Which thickness of a film with (001) faces gives Y (fcc) a mean nearest-neighbour distance of 3.417 Å? The tolerance is 0.006 Å. Runs with r2SCAN in the unnamed code settle this. Runs are available only at the following settings: 5, 10, 14.9 and 19.9 Å.

Run one is at 10 Å. It gives 3.463 Å. The result is too high. A second point is needed to find the direction. At 19.9 Å the value is 3.536 Å.

The last change made matters worse. The setting 5 Å lies on the other side. It yields 3.420 Å. This is close enough to the target. No further runs are needed.

The runs are summarized below. The rows follow the sequence of calculations.

| thickness (Å) | mean nearest-neighbour distance (Å) |
|---|---|
| 10 | 3.463 |
| 19.9 | 3.536 |
| 5 | 3.420 |